12 crystals that contain oxygen. Looking for a minimum direct gap of 4.6 eV (within 0.1 eV). One calculation per candidate, revPBE in SIESTA.

Below is the formation energy for every candidate, taken from earlier calculations.

```
candidate            formation energy (eV/atom)
Zr3HfO8 (R-3m)                            -3.37
HfO2 (Pbcn)                               -3.39
TiWO5 (I4mm)                              -2.31
WSnO5 (I4mm)                              -1.50
AlGaO3 (R32)                              -2.22
SiGeO4 (Cmmm)                             -1.81
Ti2SnPb3O9 (P4/mmm)                       -1.93
HfGeO4 (I4_1/a)                           -2.46
KLiTa2O6 (R3)                             -2.65
ZrHfPb2O6 (P4/mmm)                        -2.42
BaCuOF (P4/nmm)                           -2.08
ZrSiO4 (Cmmm)                             -2.65
```

We pick using a trend seen before in crystals that contain oxygen. Those with a higher formation energy mostly have a smaller minimum direct gap. The trend is not assumed beyond crystals that contain oxygen. Began with BaCuOF, which gives 0.4 eV. Too low a result points to a lower formation energy, and HfO2, at -3.39 eV/atom, is calculated next, yielding 4.6 eV. So this crystal meets the target of 4.6 eV. Search finished after two runs.